**Tuning the strain normal to the plane of Sc2InN3 (P-3m1) by biaxial strain in the (10-10) plane**

The aim here is a strain normal to the plane of -1.06 % for Sc2InN3 (P-3m1), accurate to 0.10 %, and the setting to vary is the biaxial strain in the (10-10) plane. All runs use PET-OMAD-S in UPET. We should keep in mind that runs can only be made at the following settings: -2, -1, +1 and +2 %.

We begin at -2 % and obtain 1.17 %. The value so far is too high. Since a crystal that is stretched in a plane usually gets thinner across it, the next setting should lie on the side this indicates, and so we take +1 %, which gives -0.56 %. From a linear estimate based on the last two runs, the target should lie near +1.9 %. The run at +2 %, as close as the settings allow, gives -1.07 %. With this the target of -1.06 % is reached within the tolerance, and the search ends after three runs.

The table below lists every run described above, in the order in which they were made.

| strain (%) | normal strain (%) |
|---|---|
| -2 | 1.17 |
| 1 | -0.56 |
| 2 | -1.07 |